Here 15 crystals that contain tin are screened for a volume per atom of 22.9 Å³, within 0.5 Å³. The volume per atom of each candidate is computed separately with PBEsol in the unnamed plane-wave code. The candidates and their known mean atomic masses are listed below.

```
candidate              structure  mean atomic mass (u)
Ba3SrZr2Sn2O12              I4mm                 55.57
LaTaSn2O6                   Pmm2                 65.33
Cd3SnTe2S2                P4/mmm                 96.91
Nb3SnPb2O9                 P-3m1                 63.72
Mg4SiGeSn2N8                  P1                 34.21
Zn3SnO4                   P4/mmm                 47.36
Sn2Pb3S7                  I4/mmm                 90.29
In2Au2SnSb                 P-4m2                144.01
Si6Ge7Sn2C                  P3m1                 57.90
TiSnO3          cubic perovskite                 42.91
ZnCuAgSnSe4                  I-4                 83.92
Ba2SrSn3O9                P4/mmm                 57.49
CdSn4S5                       I4                 74.75
FePdSn3Pb                     C2                120.93
CaCoNiSn2                  I-4m2                 79.02
```

Earlier results for crystals that contain tin point to a relation between mean atomic mass and volume per atom. A higher mean atomic mass mostly comes with a larger volume per atom. The search is guided by this relation.

Ba2SrSn3O9 is calculated first. The result is 13.8 Å³. Since the result is too low, Cd3SnTe2S2 is chosen next for its higher mean atomic mass of 96.91 u. It yields 24.6 Å³. Line through the last two results: mean atomic mass ≈ 90.70 u. Nearest candidate left is Sn2Pb3S7 at 90.29 u. It gives 24.1 Å³. A straight line through the last two points indicates a mean atomic mass of about 74.40 u, and CdSn4S5, whose mean atomic mass of 74.75 u is the nearest among the rest, returns 23.0 Å³. The result meets the target of 22.9 Å³ within the tolerance. This crystal is the one sought, and the search ends after four runs.